The question is which share of Ni replaced by Pt gives Ni6Si5Ge (Pm) a formation energy of -0.570 eV/atom, within a tolerance of 0.008 eV/atom. Each step is a calculation with PBE, carried out in the unnamed plane-wave code. Runs are available at 0, 33.3, 66.7, 83.3 and 100 % and at no other settings.

Starting at 33.3 %, the calculation returns -0.436 eV/atom. The result lies above the target. To find out which way to go, a second run is made at 66.7 %, and it gives -0.484 eV/atom. That moved in the right direction without quite getting there, and a run further on at 83.3 % gives -0.521 eV/atom. Heading the right way but not yet far enough, the search pushes on to 100 %, where the result is -0.566 eV/atom. That falls inside the tolerance, which brings the search to a close.